This record addresses the following question: which of 10 crystals that contain aluminium has a mean nearest-neighbour distance of 1.757 Å, within 0.030 Å? The mean nearest-neighbour distance is calculated for one candidate at a time with r2SCAN in VASP. The candidates and their known mean atomic mass are as follows.

| candidate | mean atomic mass (u) |
|---|---|
| AlCuCl4 (P-42c) | 38.72 |
| AlP2 (P6/mmm) | 29.64 |
| Al2Cu (P-3m1) | 39.17 |
| Al2GaInP4 (Cm) | 45.30 |
| Al4CuRu (P4/mmm) | 45.42 |
| Al2BN3 (I-4m2) | 17.80 |
| AlGaBi4Sb6 (Pm) | 138.60 |
| Ti6AlSn (P-3m1) | 54.11 |
| Al4Cu4Te3SeS4 (P1) | 59.51 |
| Al5B2P7 (R3m) | 26.67 |

In earlier results for crystals that contain aluminium, the mean nearest-neighbour distance was mostly larger when the mean atomic mass was higher. This tendency is used to select among the candidates.

Calculated first, AlCuCl4 has a mean nearest-neighbour distance of 2.181 Å. As the result exceeds the target, the next candidate should have a lower mean atomic mass. Al2BN3, with 17.80 u, yields 1.765 Å. With this result the target of 1.757 Å is met within the tolerance, and this crystal is therefore the answer.